Which thickness of a film with (100) faces brings the minimum direct gap of MgSiO3 (C2/m) to 2.70 eV, within 0.02 eV, was established by successive PBE calculations with SIESTA. Only the settings 5.2, 10.4, 15.6 and 20.8 Å can be examined, as the runs are restricted to these values.

The value obtained at 20.8 Å, the starting point, is 3.07 eV. With the first run placed at one end of the range of settings and its result too high, the remaining candidates all lay on one side, and the following run, at 10.4 Å, gave 2.95 eV.

The last step went in the right direction but not far enough, so the next calculation is made further on, at 5.2 Å. It gives 2.70 eV. That result falls within the tolerance, which brought the search to an end.

The runs described above are listed in the following table in the order in which they were carried out.

| thickness (Å) | minimum direct gap (eV) |
|---|---|
| 20.8 | 3.07 |
| 10.4 | 2.95 |
| 5.2 | 2.70 |